## Screening crystals of space group C2 by effective hole mass

Among 9 crystals of space group C2, we look for an effective hole mass of 1.77 mₑ, with a tolerance of 0.07 mₑ. The effective hole mass is calculated with LDA in CP2K 2026.2, one crystal after another. Structure relaxation had been done separately, with PBEsol.

For each candidate the band gap is already known from earlier calculations:

```
candidate,band gap (eV)
Cd2Si2Sb3P,0.41
Al2Ga4SbAs4P,0.49
YSc2Ga3N6,1.34
YSc2In3N6,1.60
YSc2Al3N6,0.73
Sc2GaInB2N6,1.58
Y2Sc2GaInN6,1.09
SiSn3O8,1.03
SiC3O8,6.47
```

Earlier results for crystals of space group C2 show that those with a larger band gap mostly have a larger effective hole mass. This guides the choice of candidates. We start with Y2Sc2GaInN6, which gives 0.62 mₑ. We need a higher value, so we choose YSc2In3N6 with its larger band gap of 1.60 eV. It gives 0.73 mₑ. A straight line through the last two points reaches the target at a band gap near 6.42 eV. The best match left is SiC3O8, with a band gap of 6.47 eV, which gives 1.75 mₑ. This crystal is the one we were looking for.